Adjusting share of S replaced by Br to set the lattice parameter a of Zn2GaCuS4 (I-42m)

The aim was a lattice parameter a of 5.4240 Å for Zn2GaCuS4 (I-42m), with a tolerance of 0.0070 Å, reached by varying the share of S replaced by Br. All runs were done in VASP 6.6.1 at the r2SCAN level. Runs were available for 0, 6.25, 12.5 and 25 %, and only for these.

At 0 %, the starting point, the result was 5.3575 Å. The value from the first run was too low. That run had used an extreme setting, so all remaining settings lay on one side of it, and 12.5 % came next, giving 5.4218 Å. The result lay within the tolerance of the target, so no further runs were made.